Using VASP 6.6.1 at the r2SCAN level, we search for the biaxial strain in the (0001) plane that brings the volume per atom of Ba3CaNb2O9 (P6_3/mmc) to 15.24 Å³ within 0.04 Å³. Runs are available at -2, -1, 0, +1 and +2 % and at no intermediate values.

A first calculation at 0 % returns 15.59 Å³. At this stage the result is too high. It is known that stretching a crystal usually gives it more volume. The search therefore moves to -1 %, which yields 15.41 Å³. Following a straight line through the latest pair of runs points to roughly -1.9 %. The calculation at -2 % returns 15.23 Å³. Since this matches the target of 15.24 Å³ within the tolerance, no further runs are needed.